Target: a density of 5.57 g/cm³ (within 0.01 g/cm³) for Ti5TaAl2C4 (P3m1). The biaxial strain in the (0001) plane is varied and each setting is calculated with r2SCAN in VASP 6.6.1. The entries for this crystal cover -1.2, 0, +1.2 and +2.4 % and no other settings.

The first run, at 0 %, gives 5.66 g/cm³. The last result is too high. As stretching a crystal usually lowers its density, the next candidate is +2.4 %, whose run gives 5.46 g/cm³.

Drawing a straight line through the last two runs puts the target near +1.1 %. The closest available setting is +1.2 %, which gives 5.56 g/cm³. This is within the tolerance of the target, and the search ends after three runs.